Exercise: at which strain along [100] under uniaxial stress does the volume per atom of MoSi2C3 (Imm2) reach 11.303 Å³, within 0.008 Å³? We answer this with calculations using PBE in VASP 6.6.1. A calculation is possible at -2.25, -1.5, -0.75 and 0 %, but at no other setting.

Start with 0 %. The calculation returns 11.351 Å³.

The value so far is too high. We know that stretching a crystal usually gives it more volume. So the next setting is -0.75 %, on the side this points to. It gives 11.300 Å³.

The target of 11.303 Å³ is reached within the tolerance. The search ends after two runs.